This memo reports a search among 9 crystals with the zinc-blende structure that contain hydrogen for one with a density of 5.0 g/cm³, to within 0.2 g/cm³. Candidates are calculated one after another with PBE using VASP 6.6.1. Already available for all candidates is the mean atomic mass, shown below.

| candidate | mean atomic mass (u) |
|---|---|
| BeH | 5.0 |
| NaH | 12.0 |
| InH | 57.9 |
| TaH | 91.0 |
| ZrH | 46.1 |
| NbH | 47.0 |
| GaH | 35.4 |
| CsH | 67.0 |
| LaH | 70.0 |

Earlier results for crystals with the zinc-blende structure that contain hydrogen show that those with a higher mean atomic mass mostly have a higher density. This guides the choice of candidates.

The first candidate is CsH, and its density comes out as 2.6 g/cm³.

The value is below target. A higher mean atomic mass should help, so TaH (mean atomic mass 91.0 u) was run next and gives 14.0 g/cm³.

On a linear estimate, the target corresponds to a mean atomic mass of about 72.1 u. Running LaH, the closest remaining candidate at 70.0 u, gives 5.4 g/cm³.

After three runs, the search ends without a candidate. The guiding rule and the data collected place the required mean atomic mass between 67.0 u and 70.0 u, and no remaining untried candidate lies there. Closest result: LaH, with 5.4 g/cm³.